Which of 9 point defects in crystals that contain nitrogen has a maximum gap near the Fermi level of 1.61 eV, within 0.09 eV? Calculations with PBEsol in VASP, one candidate at a time, can find out.

Earlier calculations already give the distance to the site's neighbours of each candidate, as the table shows.

\begin{tabular}{lrrr}
\hline
candidate & crystal structure & defect & mean distance to neighbours (Å) \\
\hline
Si5GeN8 & I-4 & Ce-doped, cell of 28 atoms & 2.20 \\
AlGa5N6 & P3m1 & O-doped, cell of 48 atoms & 2.00 \\
AlN & wurtzite & 12.5\% C & 1.95 \\
Ga3AlN4 & P-43m & 16.7\% Sn & 2.08 \\
YSc2GaN4 & Pmmm & O-doped, cell of 32 atoms & 2.32 \\
Sc3InN4 & R-3m & Ge-doped, cell of 32 atoms & 2.13 \\
Al3B5N8 & Cm & Zn-doped, cell of 32 atoms & 1.90 \\
GaAl3N4 & Pm-3m & Sn-doped, cell of 32 atoms & 2.14 \\
Si2GeSn3N8 & Imm2 & Sb-doped, cell of 28 atoms & 2.09 \\
\hline
\end{tabular}

Previous results offer a hint for point defects in crystals that contain nitrogen: where the distance to the site's neighbours is larger, the maximum gap near the Fermi level is mostly smaller.

Starting with Sb-doped Si2GeSn3N8, the calculation gives 0.54 eV. Below the target, then. Next in line is AlN with 12.5% C, chosen for its smaller distance to the site's neighbours of 1.95 Å, and it gives 3.24 eV. Joining the last two results with a straight line points to a distance to the site's neighbours of roughly 2.03 Å. That makes O-doped AlGa5N6, with 2.00 Å, the next choice. It returns 1.76 eV. Above the target, then. Next in line is Ga3AlN4 with 16.7% Sn, chosen for its larger distance to the site's neighbours of 2.08 Å, and it gives 1.58 eV. This is the crystal the search was looking for, found after four runs.